At which share of S replaced by Se does the mean nearest-neighbour distance of Mo2TeS3 (single layer) reach 2.484 Å, within 0.005 Å? This is determined here through PBE calculations in GPAW. The admissible settings are limited to 0, 33.3, 66.7 and 100 %.

The search begins at 100 %, which gives 2.571 Å. An extreme setting was used for the first run, and the resulting value exceeded the target. The remaining settings all lie on one side of it. Of these, 66.7 % came next and gave 2.509 Å. Moving further in the same direction, the next run is made at 0 %, with the result 2.462 Å. On a linear estimate from the last two runs, about 31 % is required. The run at 33.3 %, closest to this, gives 2.483 Å. With this result inside the tolerance, the search stops.